We sought to identify which of 12 crystals that contain barium has a maximum lasting d-shell moment of 1.85 μB, to within 0.20 μB, by calculating the maximum lasting d-shell moment of one candidate at a time with PBEsol+DMFT in w2dynamics. The structures were not relaxed in this step but had already been optimised with r2SCAN. The DMFT results are for the paramagnetic state at 600 K. Prior calculations have established the maximum instantaneous d-shell moment of all the candidates, and we summarise them as follows.

| candidate | structure | max. instantaneous moment of a d shell (μB) |
|---|---|---|
| BaWMoO6 | P312 | 2.1 |
| Ba2Fe2Se2OF2 | I4/mmm | 3.8 |
| Ba6Ni5S15 | R32 | 1.1 |
| BaSr2V3O9 | P-3m1 | 1.6 |
| Ba3PdO4 | I4/mmm | 0.9 |
| Ba2CuO3 | Immm | 0.7 |
| Ba2HfNbO6 | Fm-3m | 1.5 |
| Ba2Fe2H2Se2O | I4/mmm | 3.8 |
| BaTiO3 | P2_1/m | 1.2 |
| BaSrCuO3 | Pmmn | 0.9 |
| BaNiS3 | P6_3/mmc | 1.1 |
| BaRu2As2 | I4/mmm | 1.5 |

Among crystals that contain barium, earlier results show that a larger maximum instantaneous d-shell moment generally goes with a larger maximum lasting d-shell moment. This trend guided the choice of candidates.

Ba2Fe2H2Se2O was calculated first, with a maximum lasting d-shell moment of 3.82 μB. Since the value was too high, BaSr2V3O9 was calculated next, its maximum instantaneous d-shell moment of 1.6 μB being smaller. The result was 0.42 μB. With the result below the target, the search moved to BaWMoO6, whose maximum instantaneous d-shell moment is larger at 2.1 μB, and obtained 1.71 μB. This crystal thus satisfies the target of 1.85 μB and concludes the search.